Picking one of the crystals that contain gallium by its bulk modulus

Task: which of 12 crystals that contain gallium has a bulk modulus of 98.80 GPa, within 5.00 GPa? We calculate the bulk modulus with PET-OMat-S in UPET, one candidate at a time. For each candidate, the volume per atom is known from earlier work. Here are the values.

```
candidate     structure  volume per atom (Å³)
AlGaIn4N6          P3m1                  14.4
SrAlGaS4         P4/nbm                  24.3
AlGa7Pt4           Amm2                  18.0
Ga2Cu2SeS3           C2                  19.9
AlGaIn3As4P          Cm                  26.4
Al5GaSb3As2P         Pm                  26.2
GaNi9Ge2          P-3m1                  11.4
HfNbGa4            Pmmm                  17.3
GaTlAsP            P3m1                  26.1
Ga3InBAs5           R3m                  22.9
Zr6GaTe2          P-62m                  22.0
Y2GaRe4GeC2        Amm2                  16.3
```

Which candidate comes next? For crystals that contain gallium, earlier results help. A larger volume per atom there mostly means a lower bulk modulus. Candidate 1 is SrAlGaS4. We get a bulk modulus of 33.62 GPa. This falls short. We try AlGa7Pt4, with a smaller volume per atom of 18.0 Å³. It gives 96.73 GPa. This value is close enough to 98.80 GPa. We have found our crystal.